Of 12 crystals that contain indium, we looked for one with a Young's modulus of 66.7 GPa to within 6.0 GPa, calculating the Young's modulus with PET-OMAD-S in UPET for one candidate at a time.

Each candidate's mean nearest-neighbour distance, taken from earlier calculations, is given in the table.

| candidate | structure | mean nearest-neighbour distance (Å) |
|---|---|---|
| AlIn2AsP2 | Cm | 2.455 |
| Y2Al3In3N8 | Cmm2 | 2.033 |
| GaInCdTe4 | I-4 | 2.691 |
| Al5InP3N3 | P3m1 | 2.078 |
| ZrInNi2 | Heusler | 2.698 |
| Y3InAg2 | P-3m1 | 3.095 |
| InPd3 | Cu3Au type | 2.807 |
| Sc4AlGa2InN8 | P2/m | 2.129 |
| AlIn2As2P | P3m1 | 2.505 |
| InTlPt | half-Heusler | 2.799 |
| Al2GaIn2N5 | I-4m2 | 1.986 |
| Al4Ga5InSb10 | Pm | 2.659 |

The choice was guided by earlier results for crystals that contain indium: a larger mean nearest-neighbour distance mostly went with a lower Young's modulus.

The first candidate was Sc4AlGa2InN8, with a Young's modulus of 314.3 GPa.

The result was above the target, so InPd3 came next, at a larger mean nearest-neighbour distance of 2.807 Å. It gave 117.5 GPa.

A straight line through the last two results put the target at a mean nearest-neighbour distance of about 2.982 Å. Of those left, Y3InAg2 came nearest, at 3.095 Å, and gave 64.8 GPa.

It met the target of 66.7 GPa, so no further crystals were examined.